A target elastic constant C44 among crystals of two elements

The question: which of 10 crystals of two elements has an elastic constant C44 of 47.5 GPa, within 2.0 GPa? The elastic constant C44 is calculated with LDA in VASP, for one candidate at a time. We start from known values. Earlier calculations give the mean nearest-neighbour distance listed here for each candidate.

| candidate | structure | mean nearest-neighbour distance (Å) |
|---|---|---|
| KF | rock salt | 2.584 |
| Li3Sb | Fm-3m | 2.778 |
| Cs2Te | antifluorite | 3.740 |
| LaS | rock salt | 2.885 |
| Li3Ag | Fm-3m | 2.699 |
| ZnSe | zinc blende | 2.416 |
| Li3Zn | Fm-3m | 2.681 |
| Al2Cd | CdI2 type | 2.846 |
| SiO2 | P4_12_12 | 1.613 |
| NbO2 | rutile | 2.000 |

Earlier work on crystals of two elements helps here. In those crystals, the elastic constant C44 mostly falls as the mean nearest-neighbour distance rises. So we pick candidates accordingly.

First up is KF, with a result of 13.3 GPa.

That is too low. So we pick a crystal with a smaller mean nearest-neighbour distance: NbO2, whose mean nearest-neighbour distance is 2.000 Å. It gives 92.8 GPa.

The last two results, joined by a straight line, point to a mean nearest-neighbour distance of roughly 2.333 Å. Next: ZnSe (2.416 Å), result 43.1 GPa.

After three runs, the search stops without finding the crystal. The results and the guiding rule point to a mean nearest-neighbour distance between 2.000 Å and 2.416 Å. No candidate left untried lies in that interval. The nearest was ZnSe, with 43.1 GPa.